We look for the biaxial strain in the (0001) plane that brings the effective hole mass of AlFe2BiO6 (R3) to 1.70 mₑ within 0.02 mₑ, using PBE in Quantum ESPRESSO. Only -2.4, -1.6, -0.8 and 0 % are available as settings for the runs.

A first run at 0 % returns 1.53 mₑ. Since the first run sits at the end of the range and falls short, the next step goes the only way left. We try -1.6 % and obtain 1.70 mₑ. That is close enough to the target 1.70 mₑ, and the search ends. It takes two runs in total.